Finding the biaxial strain in the (0001) plane that gives Ti3CN2 (P-3m1) the wanted maximum zone-centre phonon frequency without LO shift

Task: find the biaxial strain in the (0001) plane at which the maximum zone-centre phonon frequency without LO shift of Ti3CN2 (P-3m1) reaches 494 cm⁻¹, within 1 cm⁻¹. Calculations use GFN1-xTB in tblite. Results can be obtained only for 0, +0.5, +1 and +1.5 %.

Start at 0 %. Result: 497 cm⁻¹.

Run one was made at an extreme setting and came out too high. That leaves settings on one side only. +1 % is next, with a result of 491 cm⁻¹.

The last two points, joined by a straight line, hit the target near +0.50 %. Next run: +0.5 %. Result: 494 cm⁻¹.

The target was 494 cm⁻¹. This result is within the tolerance, so the search stops.

The table gives every run described above, in order of execution.

| strain (%) | max. phonon at Γ, no LO shift (cm⁻¹) |
|---|---|
| 0 | 497 |
| 1 | 491 |
| 0.5 | 494 |